# Adjustment of pressure to a target band gap in GaB5P2N4 (Amm2)

We determine the pressure for which the band gap of GaB5P2N4 (Amm2) comes to 0.32 eV, within 0.02 eV, by a sequence of calculations with r2SCAN+rVV10 in VASP. The geometries on which these values rest were obtained by relaxation with PBE+D3(BJ). At settings other than 0, 0.5, 1, 1.5 and 2 GPa, no runs could be done.

The first run, at 0 GPa, gives 0.47 eV. The first run was made at one end of the available range of settings, and its value was too high. Only settings on one side therefore remain, and the next run, at 0.5 GPa, gives 0.39 eV.

Drawing a straight line through the two most recent results gives an estimate of about 0.94 GPa. At the nearest available setting, 1 GPa, the value is 0.31 eV. Since this value satisfies the tolerance, the search terminates after three runs.